Calculations with r2SCAN in the unnamed plane-wave code are used to identify the strain along [0001] under uniaxial stress that brings the density of YSc2N3 (P-3m1) to 4.88 g/cm³, within 0.01 g/cm³. Results can be obtained at -2, -1, 0, +1 and +2 %, and at no other settings.

The first run, at 0 %, gives 4.91 g/cm³. It is known that stretching a crystal usually lowers its density. As the value at this stage is too high, the search proceeds to +1 %, which gives 4.88 g/cm³. With this result the target of 4.88 g/cm³ is met within the tolerance, and the search is complete.